The question was which of 14 indium vacancies has a defect formation energy of 2.34 eV, to within 0.30 eV. I calculated the defect formation energy for one candidate at a time with PBE in VASP.

The table below gives the outward shift of the neighbours for each candidate, taken from earlier calculations.

| candidate | crystal structure | defect | mean outward shift of neighbours (Å) |
|---|---|---|---|
| In2CuAgS4 | I-4 | In vacancy (site 1 of 2), cell of 31 atoms | −0.097 |
| GaIn2SbAs2 | P3m1 | In vacancy (next to 4 As), cell of 23 atoms | −0.296 |
| Al3In | I4/mmm | In vacancy, cell of 35 atoms | −0.135 |
| Y2InN3 | Immm | In vacancy, cell of 29 atoms | 0.165 |
| InAg6Sn | P4/mmm | In vacancy, cell of 31 atoms | −0.045 |
| LiInTe2 | I-42d | In vacancy, cell of 31 atoms | −0.129 |
| InP3 | R-3m | In vacancy, cell of 31 atoms | 0.080 |
| InAgAu3 | P3m1 | In vacancy, cell of 29 atoms | −0.050 |
| InCuSn2O6 | R3 | In vacancy, cell of 39 atoms | 0.125 |
| In2SbAs | R-3m | In vacancy, cell of 27 atoms | −0.255 |
| GaInAsP | P3m1 | In vacancy (next to 4 As), cell of 35 atoms | −0.410 |
| GaInO3 | P6_3/mmc | In vacancy, cell of 29 atoms | 0.253 |
| InAlN2 | P3m1 | In vacancy (site 1 of 3), cell of 35 atoms | 0.097 |
| AlInO3 | R3c | In vacancy, cell of 39 atoms | 0.139 |

Within indium vacancies, earlier results point to a higher defect formation energy for those with a larger outward shift of the neighbours in most cases, so I used that as a guide.

1. The search began with the In vacancy in AlInO3, giving 7.61 eV.
2. With the result too high, I turned to the In vacancy in In2SbAs, which has a smaller outward shift of the neighbours (−0.255 Å), and obtained 0.50 eV.
3. A linear estimate based on the last two runs points to an outward shift of the neighbours of about −0.153 Å, so I took the In vacancy in Al3In, whose outward shift of the neighbours of −0.135 Å is the nearest remaining. It gave 0.26 eV.
4. With the In vacancy in Al3In the search went backwards, despite the rule of thumb, so the outward shift of the neighbours evidently isn't everything. With the result too low, I turned to the In vacancy in InP3, which has a larger outward shift of the neighbours (0.080 Å), and obtained 2.45 eV.

This crystal fits the target, so no further candidates needed checking.